Reaching a target density in Mn3SnC (Pm-3m) by varying the biaxial strain in the (111) plane

We want the biaxial strain in the (111) plane at which Mn3SnC (Pm-3m) has a density of 8.400 g/cm³. A deviation of up to 0.020 g/cm³ is acceptable. The calculations use PBEsol in VASP 6.6.1. Runs are available only at -2.4, -1.2, 0, +1.2 and +2.4 %.

At 0 %, the first run yields 8.653 g/cm³. So far the value is too high. We know that stretching a crystal usually lowers its density. The search therefore moves to +1.2 %. The result is 8.533 g/cm³. The last two runs define a straight line. That line hits the target at roughly +2.5 %. The run at +2.4 %, the nearest setting, gives 8.414 g/cm³. The result is close enough to 8.400 g/cm³. The search is complete after three runs.

The runs above are summarized in the table below. They appear in the order in which they were made.

| strain (%) | density (g/cm³) |
|---|---|
| 0 | 8.653 |
| 1.2 | 8.533 |
| 2.4 | 8.414 |